This entry determines, by calculations with SevenNet-l3i5 in SevenNet, the biaxial strain in its plane that brings the mean nearest-neighbour distance of MnBi2Te4 (single layer) to 3.0240 Å within 0.0030 Å. The settings open to calculation are restricted to 0, +1.5, +3 and +6 %.

Starting at 0 %, one obtains 3.0073 Å.

The last value was too low, and stretching a crystal usually moves its atoms apart. Accordingly, +3 % is tried next and yields 3.0416 Å.

The straight line through the two most recent results meets the target at about +1.5 %. The nearest possible setting is +1.5 %, and it gives 3.0251 Å.

The result meets the target within the tolerance, and the search stops here, after three runs.